# A search among crystals of space group P4/mmm that contain bromine for a prescribed volume per atom

Calculations with SevenNet-l3i5 in SevenNet 0.13.0 are used to identify which of 12 crystals of space group P4/mmm that contain bromine has a volume per atom of 35.52 Å³, within 1.00 Å³. The candidates are treated one at a time.

The following table gives the mean atomic mass of every candidate, which is known in advance.

```
candidate   mean atomic mass (u)
Mg2SnPBr3                     63
CsKSn2Br6                     89
Cs2CaSnBr6                    90
RbKBr2                        71
TaBrO2                        73
Cs2SnPbBr6                   107
In3BrO4                       61
CsPbIBr2                     125
Na2BrCl                       40
CsPbBrCl2                     98
CsFeBr4                       85
DyBi2BrO4                     91
```

For crystals of space group P4/mmm that contain bromine, earlier results indicate that the volume per atom is mostly larger where the mean atomic mass is higher. The choice of the next candidate follows this.

A first calculation for Na2BrCl yields 25.35 Å³.

With the value too low, Mg2SnPBr3 is chosen next for its higher mean atomic mass of 63 u. Its result is 25.66 Å³.

Since the value is too low, a candidate with a higher mean atomic mass follows, namely CsFeBr4 with 85 u. The calculation gives 34.55 Å³.

This crystal is therefore the one sought, and the search ends.